Goal: an effective electron mass of 0.402 mₑ, within 0.030 mₑ, among 12 crystals that contain oxygen. One candidate per run, calculated with PBE+U in the unnamed code.

Earlier calculations give the minimum direct gap of each candidate:

```
candidate  structure  minimum direct gap (eV)
Zr2HfSiO8       Cmm2                     2.57
SiGeO4         F-43m                     4.04
La2SnPbO6        R-3                     3.00
ScGaCu2O4      P-3m1                     2.07
ZrGeO4          Cmmm                     1.32
SrCaZr2O6       Cmmm                     3.36
SrCaTi2O6       Cmmm                     2.59
ZrSiO4         F-43m                     4.89
Ba2ZrTiO6     P4/mmm                     2.55
AlInCu2O4      P-3m1                     1.85
La2HfPbO6        R-3                     2.78
GaInCu2O4      P-3m1                     1.48
```

Among crystals that contain oxygen, earlier results show that a larger minimum direct gap mostly goes with a larger effective electron mass. This guides the choice of candidates.

La2HfPbO6 comes first and gives 2.150 mₑ. This is too high, so the next candidate has a smaller minimum direct gap: ZrGeO4, with 1.32 eV. It gives 0.356 mₑ. The linear estimate from the last two results is a minimum direct gap of about 1.36 eV. The closest candidate left is GaInCu2O4, at 1.48 eV, which gives 0.337 mₑ. For GaInCu2O4, the result moved the wrong way despite its minimum direct gap, so the rule of thumb is not exact. The search goes on. Since the value is too low, the next candidate is AlInCu2O4, whose minimum direct gap is larger (1.85 eV). Result: 0.375 mₑ. With this crystal the target 0.402 mₑ is met, and the search ends after four runs.